The task is to find which of 8 films with (100) faces that contain tungsten comes to a density of states near the Fermi level of 1.236 states/eV per atom, allowing 0.020 states/eV per atom. The candidates are calculated with PBE in CP2K 2026.2, one at a time.

From previous calculations, the mean nearest-neighbour distance is known for all of the candidates. These values are collected in the table.

| candidate | crystal structure | film | mean nearest-neighbour distance (Å) |
|---|---|---|---|
| NbWO4(100) | – | 11 Å, O at the surface | 1.96 |
| Ti2Al3WSi3(100) | – | 8 Å, Al at the surface | 2.62 |
| Nb2NiW3(100) | – | 10 Å, Ni at the surface | 2.64 |
| WMoSi4(100) | – | 8 Å, Si at the surface | 2.54 |
| Nb2ReW3(100) | – | 10 Å, Re at the surface | 2.67 |
| RuWO4(100) | – | 10 Å, O at the surface | 1.92 |
| WGe2(100) | I4/mmm | 10.0 Å | 2.67 |
| Ti2WSi3Ge3(100) | – | 8 Å, Ge at the surface | 2.59 |

Earlier results for films with (100) faces that contain tungsten show that those with a larger mean nearest-neighbour distance mostly also have a higher density of states near the Fermi level. This was used to guide the choice of candidates. Ti2WSi3Ge3(100) is calculated first, with a result of 0.516 states/eV per atom. Since the result is below the target, a crystal with a larger mean nearest-neighbour distance is chosen next. This is Nb2ReW3(100), whose mean nearest-neighbour distance is 2.67 Å, and it gives 1.240 states/eV per atom. With this value inside the tolerance, this crystal is the one that was looked for.